Co4NiSi10 (Immm): finding the biaxial strain in the (001) plane that gives the wanted volume per atom

The task is to find the biaxial strain in the (001) plane that brings the volume per atom of Co4NiSi10 (Immm) to 12.78 Å³, within 0.02 Å³. Calculations with r2SCAN in VASP answer it. At present the workflow accepts just the settings -1.6, -0.8, 0, +0.8 and +1.6 %.

At 0 %, the first calculation yields 12.55 Å³.

The current value is too low, and stretching a crystal usually gives it more volume. The next run therefore uses +1.6 % and returns 12.77 Å³. This lies within the tolerance, and the search closes after two runs.